At which biaxial strain in the (010) plane does the strain normal to the plane of SiGe (Cm) reach −0.3 %, within 0.1 %? Calculations with r2SCAN in VASP answer this. We are restricted to the settings -1.6, -0.8, +0.8 and +1.6 %, since these are the only ones for which calculations can be run.

A first calculation at −1.6 % yields 0.8 %.

The value so far is too high. Since a crystal that is stretched in a plane usually gets thinner across it, the next setting lies on the side that corrects this, and it is −0.8 %. It gives 0.4 %.

By a linear estimate from the two latest runs the target lies at about +0.60 %, so the next run is made at +0.8 %, the nearest setting available. It gives −0.3 %.

That is within the tolerance, and the search stops here.